This entry seeks a crystal with a maximum zone-centre phonon frequency without LO shift of 213.5 cm⁻¹, within 10.0 cm⁻¹, among 8 crystals of space group R-3m that contain bromine. Each candidate is calculated in turn with PET-MAD-S 1.6, using UPET 0.3.1.

Each candidate's mean atomic mass, known beforehand, is given in the table below.

```
candidate  mean atomic mass (u)
Pb2BrN                    127.1
CuBiBr4                    98.7
Li4BrN                     20.3
Ag4AsBr                    97.7
NaBrF2                     35.2
Li4AgBr5                   53.5
Sr2PBr                     71.5
Al4Br7                     60.7
```

Among crystals of space group R-3m that contain bromine, a higher mean atomic mass has mostly gone with a lower maximum zone-centre phonon frequency without LO shift in earlier results, and the choice is guided by this.

Li4AgBr5 is taken first. Its maximum zone-centre phonon frequency without LO shift is 350.0 cm⁻¹. With the result above the target, Ag4AsBr follows, having a mean atomic mass of 97.7 u, which is higher. Its result is 209.1 cm⁻¹. With the target of 213.5 cm⁻¹ met within the tolerance, the search ends here, after two runs, with this crystal.